## Shortest interatomic distance of ZrN (rock salt) as a function of isotropic strain

Calculations with PBEsol, carried out in the unnamed plane-wave code, are used to find the isotropic strain that brings the shortest interatomic distance of ZrN (rock salt) to 2.312 Å, within 0.005 Å. Calculations are available only at the following settings: -4.79, -1.1, 0, +1.47, +2.01 and +5.01 %.

Starting at 0 % yields 2.276 Å. It is known that stretching the lattice lengthens the bonds. With the current value too low, the next run uses +5.01 % and yields 2.391 Å. The last two runs, joined by a straight line, point to roughly +1.57 %. +1.47 % is the closest setting available and yields 2.310 Å. With that, the result lies within the tolerance, and the search stops after three runs.